To identify which of 11 crystals that contain nitrogen has a band gap of 1.571 eV, within 0.200 eV, candidates are calculated singly with GLLB-SC in GPAW. The calculations used structures previously relaxed with LDA. The table below gives the known mean atomic mass of each candidate.

| candidate | structure | mean atomic mass (u) |
|---|---|---|
| Hf3Si3N8 | R3 | 52 |
| Y3In5N8 | Cmm2 | 60 |
| ZrSi5N8 | I-4 | 25 |
| Y2BrNF2 | P-6m2 | 52 |
| SrHfN2 | R-3m | 74 |
| InAlN2 | Pmc2_1 | 42 |
| KNO3 | Pmmn | 20 |
| Zn2SiGeN4 | Pc | 36 |
| Si3Ge3N8 | C2 | 30 |
| SrZrN2 | R-3m | 52 |
| Ga3AlN4 | Cm | 37 |

In earlier results for crystals that contain nitrogen, the band gap is mostly smaller when the mean atomic mass is higher. This relation is used to select the next candidate.

The calculation for Zn2SiGeN4, chosen first, gives a band gap of 4.465 eV.

This is above the target, so the next candidate has a higher mean atomic mass: Y3In5N8, with a mean atomic mass of 60 u. It gives 2.149 eV.

Since the value exceeds the target, a crystal with a higher mean atomic mass is chosen next. This is SrHfN2, at 74 u, which gives 1.654 eV.

The result agrees with the target of 1.571 eV within the tolerance. The search ends with this crystal.